Search over thickness of a film with (10-10) faces for the ionisation energy of CdO (wurtzite)

At which thickness of a film with (10-10) faces does CdO (wurtzite) reach an ionisation energy of 5.698 eV, within 0.010 eV? Runs with r2SCAN in the unnamed plane-wave code answer this. These calculations start from structures relaxed with LDA. Only 6.2, 9.3, 12.4 and 15.5 Å are open for calculation.

Starting at 6.2 Å: 5.998 eV. Starting at an end of the range gave a value that was too high. That leaves settings on one side only. The next run uses 12.4 Å and gives 5.674 eV. 6.2 Å and 12.4 Å bracket the target. Run at 9.3 Å gives 5.703 eV. This is within tolerance of the target, so the search ends.